The question is which of 13 crystals that contain sulfur reaches a band gap of 0.41 eV within 0.08 eV. Calculations with LDA in GPAW address one candidate at a time. All crystal structures come from a prior relaxation with PBEsol.

Candidates, with mean atomic mass as already known:

```
candidate,mean atomic mass (u)
BaPb3S4O12 (Pm),53.96
Ga2TeS2 (I4_1md),66.23
Zn3CdSeS3 (P3m1),60.46
Ge2TeS (Cm),76.23
Cd8Te7S (Pmmm),114.03
MoGeS3 (P2_1/m),52.95
Cd2SeS (Pm),83.96
Cd4Se3S (P-4m2),89.83
Mg2ZnCdS4 (Pm),44.33
CuAgS (Cmcm),67.83
Cu4BiAs3S4 (Pm),68.01
Sb4Te3SeS2 (Cm),101.29
MgAg2GeS4 (Ama2),55.11
```

For crystals that contain sulfur, earlier results indicate that band gaps mostly fall as mean atomic masses rise. Candidates are chosen accordingly.

First candidate: Cd2SeS. Its band gap is 0.52 eV.

A candidate with a higher mean atomic mass should bring the value down. The next one is Cd4Se3S, whose mean atomic mass is 89.83 u, and it gives 0.45 eV.

This crystal matches the target of 0.41 eV. The search ends after two runs.